I want to know at what strain along [010] under uniaxial stress the band gap of Zr3HfO8 (Amm2) comes to 4.11 eV, within 0.01 eV, and I determine this from PBE calculations run in Quantum ESPRESSO. Only the following settings can be run: 0, +0.75, +1.5 and +2.25 %.

At 0 % the result is 4.15 eV. The first run was at the end of the setting range, and its value was too high. With only one direction left, I moved to +1.5 %, which gave 4.09 eV. A linear estimate from the last two points puts the target near +1.00 %. I ran the closest setting, +0.75 %, and got 4.12 eV. That is close enough. The answer is +0.75 %, with 4.12 eV, found in three runs.